**Determination of the strain along [100] under uniaxial stress that gave Al3In3Ni4 (P2/m) the wanted volume per atom**

For Al3In3Ni4 (P2/m), the strain along [100] under uniaxial stress was sought at which the volume per atom equalled 16.006 Å³ to within 0.020 Å³. All runs used MACE-MPA-0 in MACE. No runs could be made outside the settings -2.4, -1.2, 0, +1.2 and +2.4 %.

The first run, at -1.2 %, gave 15.894 Å³. The last result was too low. The next setting, +1.2 %, was chosen on the side indicated by the fact that stretching a crystal usually gives it more volume. It gave 16.105 Å³. A linear estimate from the last two results put the target at about +0.1 %. The run was made at 0 %, the closest setting, and gave 16.000 Å³. The result met the target of 16.006 Å³ within the tolerance, so no further runs were made.